This entry records a search over pressure for Mg2ZnO3 (Pmmm). The target is a volume per atom of 9.348 Å³, within 0.020 Å³, and each run is a vdW-DF-C09 calculation in SIESTA 5.4.2. The available runs cover 0, 1.5, 3, 4.5 and 6 GPa and nothing in between.

The first run, at 0 GPa, gives 9.595 Å³.
With the value too high, I used what is known from physics: pressure lowers the volume per atom. That pointed me to 1.5 GPa, and the run gave 9.504 Å³.
Drawing a straight line through the last two results puts the target at about 4.1 GPa. At 4.5 GPa, the nearest setting I can use, the result is 9.352 Å³.
That is within the tolerance, so I ended the search here after three runs.